The aim is to find, among 14 crystals of space group Pm that contain oxygen, one with an effective electron mass of 1.557 mₑ (tolerance 0.050 mₑ). Each candidate is calculated in turn with PBE in VASP.

The table lists the band gap for each candidate, from previous calculations.

| candidate | band gap (eV) |
|---|---|
| Li2H2SO | 3.2 |
| MgCdPb2O4 | 2.0 |
| Ca4Se3SO12 | 3.9 |
| CsRbP2H4O8 | 5.0 |
| Ba3SrZr4O12 | 3.3 |
| Si2GeSnO8 | 2.0 |
| BaZnSeO | 1.0 |
| SiGeSn2O8 | 1.2 |
| Zn5Ge3O8 | 1.5 |
| Sr2CaMgC4O12 | 4.5 |
| Zn6Al3GaO12 | 1.4 |
| SiGe2SnO8 | 1.4 |
| LaYSc2O6 | 3.3 |
| ScZn2Al2InO8 | 2.3 |

Previous results for crystals of space group Pm that contain oxygen say that a larger band gap mostly means a larger effective electron mass, at least within this group. The search relies on that.

First candidate: Zn5Ge3O8, with an effective electron mass of 0.605 mₑ. That is below target. Next is Ca4Se3SO12, with a larger band gap of 3.9 eV. Result: 1.545 mₑ. That is close enough to 1.557 mₑ to be within the tolerance, so this crystal is the one sought.